**Search among crystals of the WC type for a target minimum optical phonon frequency**

Among 11 crystals of the WC type, one with a minimum optical phonon frequency of 577.53 cm⁻¹ within 10.00 cm⁻¹ is searched for. Each candidate is calculated in turn with PET-MAD-S 1.6 using UPET 0.3.1.

For each candidate, the mean nearest-neighbour distance from previous calculations is shown in the table below.

```
candidate,mean nearest-neighbour distance (Å)
AlAg,2.801
WP,2.459
GaAg,2.841
ZrAl,2.975
NbC,2.275
YZr,3.335
VN,2.058
MoP,2.455
CrN,2.020
InAg,2.948
LiPb,3.034
```

In choosing among the candidates, use is made of the observation that, for crystals of the WC type, a larger mean nearest-neighbour distance mostly goes with a lower minimum optical phonon frequency. First, YZr is calculated. Its minimum optical phonon frequency is 94.71 cm⁻¹. Too low. A smaller mean nearest-neighbour distance is chosen next, that of VN (2.058 Å), which yields 576.09 cm⁻¹. The crystal sought is thus identified after two runs.